The task is to find the strain along [010] under uniaxial stress at which the minimum direct gap of Si2GeN4 (P1) reaches 3.82 eV, within 0.01 eV. We answer this with LDA calculations in CP2K 2026.2. The crystal structures were relaxed beforehand with PBEsol, a different method from the one used for these values. The available settings are -0.5, 0, +0.5 and +1 %. Calculations at any other setting cannot be requested.

At 0 %, the first calculation gives 3.89 eV.

The value is too high. With only one run we cannot tell the direction, so we try +0.5 % next and get 3.86 eV.

From a straight line through the last two points, the target should lie near +1.17 %. The nearest setting we can use is +1 %, and it gives 3.83 eV.

With that, the target is reached within the tolerance and the workflow stops.